The task is to find, among 11 crystals that contain sulfur, one whose band gap is 2.5 eV, within 0.1 eV. I calculate candidates one by one with G0W0@PBE in VASP 6.6.1. Before these calculations, PBEsol serves to relax the crystal structures. The table below lists the mean atomic mass of each candidate, which is already known.

```json
[
  {"candidate": "SiSeS (I2_12_12_1)", "mean atomic mass (u)": 46},
  {"candidate": "GeSnS4 (I-4)", "mean atomic mass (u)": 53},
  {"candidate": "GaS (Pnnm)", "mean atomic mass (u)": 51},
  {"candidate": "Cu2S (Pn-3m)", "mean atomic mass (u)": 53},
  {"candidate": "Be4SeS3 (P-43m)", "mean atomic mass (u)": 26},
  {"candidate": "TaCu3Se2S2 (Cmm2)", "mean atomic mass (u)": 74},
  {"candidate": "BaAg2S2 (P-3m1)", "mean atomic mass (u)": 83},
  {"candidate": "BaSnS2 (R-3m)", "mean atomic mass (u)": 80},
  {"candidate": "K2SnAs2S6 (P-3)", "mean atomic mass (u)": 49},
  {"candidate": "Ga2Cu2SeS3 (C2)", "mean atomic mass (u)": 55},
  {"candidate": "Rb2KNaS6 (Cm)", "mean atomic mass (u)": 43}
]
```

For crystals that contain sulfur, earlier results show the band gap mostly falling as the mean atomic mass rises. I use this to pick the next candidate.

My first calculation is for SiSeS and gives 3.6 eV.

Since the result lies above the target, I pick TaCu3Se2S2, whose mean atomic mass is higher at 74 u. It gives 2.5 eV.

That is within the tolerance, so this is the crystal the search was for.